The question is at which strain along [111] under uniaxial stress the volume per atom of CoSi2 (fluorite) reaches 12.33 Å³, within 0.01 Å³. Calculations with LDA in SIESTA answer it. Only the settings -0.5, 0, +0.5 and +1 % are available for runs.

The first run, at -0.5 %, gives 12.28 Å³. The value so far is too low. It is known that stretching a crystal usually gives it more volume. The next setting is chosen on the side this points to. That setting is 0 %. It gives 12.31 Å³. The last two runs define a straight line. It meets the target at about +0.33 %. At +0.5 %, the nearest setting, the value is 12.34 Å³. This is close enough to the target. No further runs are needed.

The table below lists all runs in the order in which they were made.

| strain (%) | volume per atom (Å³) |
|---|---|
| -0.5 | 12.28 |
| 0 | 12.31 |
| 0.5 | 12.34 |